# Finding the biaxial strain in the (001) plane that gives InAg2IN2 (I-4m2) a chosen mean nearest-neighbour distance

At which biaxial strain in the (001) plane does the mean nearest-neighbour distance of InAg2IN2 (I-4m2) reach 2.3457 Å, within 0.0004 Å? Calculations with PBEsol in VASP 6.6.1 answer this. Calculations are available only at the following settings: 0, +0.5, +1 and +1.5 %.

The search begins at +1 %, where the result is 2.3485 Å. The value so far is too high. Since stretching a crystal usually moves its atoms apart, the next setting should lie on the side this indicates, so we try +0.5 %. It gives 2.3457 Å. At +0.5 % we obtain 2.3457 Å, which meets the target. In total the search needed two runs.